Selecting from sheets that contain sulfur by electron affinity

Among 12 sheets that contain sulfur, we look for one with an electron affinity of 4.0 eV, within 0.1 eV. The electron affinity is calculated with LAK in VASP for one candidate after another. The crystal structures used here had been relaxed beforehand with PBE+D3(BJ). We start from values of band gap that were already calculated for every candidate:

```
candidate                     form  band gap (eV)
GeSeS                     2 layers            0.4
WMoS4                 single layer            2.0
HfS3                      2 layers            1.7
ZrHfSe2S2             single layer            1.1
Hf2SnSe3S3                2 layers            0.9
SnSeS                     3 layers            1.4
ZrSeS                     4 layers            0.9
ZrHf2S6               single layer            1.7
TiSn4S10              single layer            1.2
MoS2        turned 180°, S over Mo            1.4
Mo2Se3S                   2 layers            1.4
ZrHfSeS3                  2 layers            1.3
```

To choose the next candidate, we use a trend seen in earlier results for sheets that contain sulfur: where the band gap is larger, the electron affinity is mostly smaller. We begin with TiSn4S10, for which the calculation gives 5.7 eV. The result is above the target. We therefore try HfS3, with a larger band gap of 1.7 eV, and obtain 4.7 eV. A straight line through the last two results puts the target at a band gap of about 2.0 eV. Among the crystals left, WMoS4 comes nearest, with 2.0 eV, and it gives 4.1 eV. The search is finished, since this crystal comes close enough to 4.0 eV. It took three runs.